We look for the biaxial strain in its plane that gives MoSe2 (single layer) an electron affinity of 3.82 eV, within 0.01 eV, using RPBE calculations in SIESTA. The available runs cover -1, -0.5, 0, +0.5 and +1 % and nothing in between.

The search opens at 0 %, where the result is 3.89 eV. The value is above the target. One point gives no direction, so we try -0.5 % next and get 3.82 eV. This is within tolerance, so -0.5 % is the answer, giving 3.82 eV after two runs.